## Matching a wanted formation energy within crystals that contain molybdenum

The task is to pick out, from 10 crystals that contain molybdenum, one with a formation energy of -0.84 eV/atom within 0.02 eV/atom. The candidates are calculated singly with PBE+D3(BJ) in GPAW 26.7.0.

Here is the mean atomic mass of each candidate, which we already know:

```
candidate           mean atomic mass (u)
Mo2SeS3 (C2/m)                     61.18
WMo2Se2S4 (Cm)                     73.55
Mo3Se2S4 (Cm)                      63.78
Mo4Se3S5 (Pm)                      65.08
TaMoTe2Se2 (P-6m2)                115.01
TaMoSb2Cl2 (P-6m2)                 98.55
WMo3Se8 (Pmm2)                     91.95
WMoTeS3 (Pmn2_1)                   83.93
W2Mo2Se3S5 (Cm)                    79.73
VMoSe2S2 (P-6m2)                   61.49
```

Among crystals that contain molybdenum, a higher mean atomic mass has mostly gone with a higher formation energy in earlier results, so that is our guide here.

1. First up is Mo4Se3S5, with a formation energy of -0.89 eV/atom.
2. Since we fell short, the next candidate is WMo2Se2S4, whose mean atomic mass is higher at 73.55 u. It comes out at -0.88 eV/atom.
3. To bring the value up to the target, we chose a crystal with a higher mean atomic mass, namely WMoTeS3 at 83.93 u. The result is -0.77 eV/atom.
4. From the last two points, a straight line suggests a mean atomic mass of about 77.32 u. We picked W2Mo2Se3S5, the closest remaining candidate at 79.73 u, and got -0.85 eV/atom.

This is the one we were looking for, found after four runs.